## Tuning the change in volume per atom of ScTaGe2O6 (Fm-3m) by pressure

Which pressure gives ScTaGe2O6 (Fm-3m) a change in volume per atom of −6.4 %, within 0.3 %? Runs with PBE in GPAW are used to find it. Runs are available only at 4, 8, 12 and 16 GPa.

The search starts at 16 GPa. The result is −7.9 %.
The starting setting was the most extreme one available. Its value fell short of the target. Settings on the far side do not exist, so the search moved the other way. With 12 GPa, the value is −6.2 %.
This value lies close enough to the target of −6.4 %. The search is complete.